# Search for the biaxial strain in the (001) plane that gives Ta3VO10 (Pm) the wanted density

At which biaxial strain in the (001) plane does the density of Ta3VO10 (Pm) reach 6.62 g/cm³, within 0.02 g/cm³? This was determined with r2SCAN calculations in VASP. Only the settings -3, -1.5, 0, +1.5 and +3 % were accessible in the calculations.

The first run, at 0 %, gives 6.67 g/cm³. Given that stretching a crystal usually lowers its density, and that the value so far is too high, the next setting is +3 %. It gives 6.43 g/cm³. As 0 % and +3 % give results on either side of the target, the search continues at +1.5 %, which lies between them. The value there is 6.55 g/cm³. For the neighbouring settings 0 % and +1.5 %, the results lie on either side of 6.62 g/cm³, yet neither is close enough. The search therefore ends without a match. The nearest result, 6.67 g/cm³, belongs to 0 %, and a linear estimate puts the target at about +0.6 %.

All runs described above are listed below in the order in which they were made.

| strain (%) | density (g/cm³) |
|---|---|
| 0 | 6.67 |
| 3 | 6.43 |
| 1.5 | 6.55 |